Target: a minimum direct gap of 1.5 eV, within 0.1 eV, among 12 crystals of two elements. Candidates are computed in turn with LDA in VASP. Before these calculations, the crystal structures had been relaxed with PBE+D3(BJ).

Each candidate's mean atomic mass is known beforehand and listed below.

```
candidate         mean atomic mass (u)
Sb2Te3 (Pnma)                      125
BiI3 (R-3)                         147
WO3 (Cmcm)                          58
HgI2 (P4_2/nmc)                    151
Bi2S3 (R-3m)                       103
CrO3 (Ama2)                         25
MoS2 (P6_3/mmc)                     53
MoSe2 (P6_3/mmc)                    85
CdCl2 (R-3m)                        61
ZrS2 (CdI2 type)                    52
WSe3 (P4/ncc)                      105
GeF2 (Pnma)                         37
```

Earlier results for crystals of two elements show that a higher mean atomic mass mostly goes with a smaller minimum direct gap, which guides the choice.

Starting with GeF2, the calculated minimum direct gap is 4.2 eV. This is too high. The next candidate should have a higher mean atomic mass. Sb2Te3, at 125 u, gives 0.3 eV. A straight line through the two latest results reaches the target at a mean atomic mass of about 98 u. Next is Bi2S3, the closest left at 103 u, giving 0.4 eV. Since the result falls short of the target, the next candidate is chosen with a lower mean atomic mass. This is CdCl2, with a mean atomic mass of 61 u, and its calculation yields 3.3 eV. A straight line through the last two results puts the target at a mean atomic mass of about 87 u. Of those left, MoSe2 comes nearest (85 u) and gives 1.5 eV. This crystal fits the target, so the search stops here.